# A target longitudinal speed of sound among crystals of space group P-3m1

Here we have 11 crystals of space group P-3m1, and we want the one whose longitudinal speed of sound is 2.56 km/s, give or take 0.20 km/s. The longitudinal speed of sound of each candidate gets calculated with PET-OMAD-S in UPET, one after the other.

The table gives the mean atomic mass for all the candidates, known beforehand.

| candidate | mean atomic mass (u) |
|---|---|
| YGa2N3 | 45.1 |
| MgPb2Se3 | 112.6 |
| SrCd2P2 | 74.9 |
| MgTl2C2 | 91.4 |
| GaIn2S3 | 65.9 |
| SrCd2As2 | 92.5 |
| SrSi2Sn2 | 76.2 |
| SrCd2Sb2 | 111.2 |
| ZrCu2Bi2 | 127.3 |
| WMoC2 | 76.0 |
| Ti2TaC2N | 52.5 |

Going by earlier results for crystals of space group P-3m1, those whose mean atomic mass is higher mostly have a longitudinal speed of sound that is lower. That steers the next pick.

We start with Ti2TaC2N, whose longitudinal speed of sound comes out as 7.56 km/s.

The value is too high. A crystal with a higher mean atomic mass is taken next, ZrCu2Bi2 (127.3 u), and gives 2.65 km/s.

This is the crystal that meets 2.56 km/s, and we stop.